In this example we had 16 films that contain germanium and wanted to find one with a work function of 4.103 eV, within 0.060 eV. We calculated the work function with r2SCAN in the unnamed code, one candidate at a time. The following table shows the mean nearest-neighbour distance for each candidate, taken from earlier calculations.

| candidate | crystal structure | film | mean nearest-neighbour distance (Å) |
|---|---|---|---|
| NiRuGe2(001) | P2_1 | 14.2 Å | 2.3877 |
| ScZrGa2Ge2(010) | Amm2 | 9.7 Å | 2.7410 |
| NiPdGe2(100) | Pmn2_1 | 8.8 Å | 2.3759 |
| VMo4Si2Ge(101) | I4/mcm | 10.8 Å | 2.5264 |
| Ni3SiGe2(001) | – | 9 Å, Si at the surface | 2.2910 |
| Si3GeSnC3(11-20) | P3m1 | 5.0 Å | 1.9259 |
| NiPtSiGe(010) | P2_1/m | 7.1 Å | 2.3062 |
| V2CoRhGe2(100) | Pmn2_1 | 5.6 Å | 2.3428 |
| Si3Ge6SnPb2(10-10) | P31m | 12.4 Å | 2.4933 |
| PdPtSiGe(010) | Pmc2_1 | 6.1 Å | 2.4222 |
| TiNbSiGe(010) | Cm | 9.1 Å | 2.5639 |
| LaCo2Ge(11-20) | R-3m | 8.1 Å | 2.4298 |
| Sc5GeTe4(100) | I4/m | 4.6 Å | 2.7671 |
| LaGeSn(100) | I-4m2 | 6.5 Å | 2.8155 |
| CuAuGeSn(10-10) | – | 7 Å, Ge at the surface | 2.5578 |
| ZrFe6Ge4(0001) | R-3m | 19.7 Å | 2.5338 |

Our choice was guided by earlier results for films that contain germanium. In those, a larger mean nearest-neighbour distance had mostly come with a smaller work function. As the first candidate we took NiRuGe2(001). The result was 4.550 eV. This was too high, so next we chose a crystal with a larger mean nearest-neighbour distance: TiNbSiGe(010), whose mean nearest-neighbour distance is 2.5639 Å. It gave 4.224 eV. We were above the target. Following the rule of thumb, we tried ScZrGa2Ge2(010), whose mean nearest-neighbour distance of 2.7410 Å is larger. The result was 4.104 eV. Its result fell within the tolerance of the target, and we ended the search after three runs.